Which of the crystals that contain selenium has the wanted bulk modulus

Among 10 crystals that contain selenium, the question is which has a bulk modulus of 77.37 GPa, within 1.00 GPa. To answer it, candidates are calculated in turn with PET-OMAD-S+D3(BJ) in UPET.

The following table collects the volume per atom of the candidates from earlier calculations.

```
candidate           volume per atom (Å³)
Si3GeSe4S4 (P1)                     22.1
ZrHfSi2Se2 (Imma)                   17.1
ZnSe (P6_222)                       19.4
W2Mo2TeSe6S (P3m1)                  18.9
MoTeSe (Pmma)                       20.8
W4Te3Se5 (Cm)                       20.4
SrSe (rock salt)                    28.5
BiSbTeSe2 (R3m)                     27.2
ZnCd3Se4 (Pc)                       25.7
LiGaSe2 (P-3m1)                     18.0
```

To choose among the candidates, we use what earlier results for crystals that contain selenium show: a larger volume per atom mostly comes with a lower bulk modulus.

1. First calculated is ZnCd3Se4, and the result is 58.04 GPa.
2. Since the result lies below the target, we turn to a crystal with a smaller volume per atom. This is Si3GeSe4S4, at 22.1 Å³, and it gives 26.75 GPa.
3. The result for Si3GeSe4S4 moved away from the target, against the rule of thumb, so the volume per atom is not all that counts. The search continues. Since the result lies below the target, we turn to a crystal with a smaller volume per atom. This is ZrHfSi2Se2, at 17.1 Å³, and it gives 126.45 GPa.
4. Joining the last two results by a straight line, the target falls at a volume per atom of roughly 19.6 Å³. Among those left, ZnSe with 19.4 Å³ is nearest, and its result is 76.95 GPa.

This crystal meets the target of 77.37 GPa, and the search stops after four runs.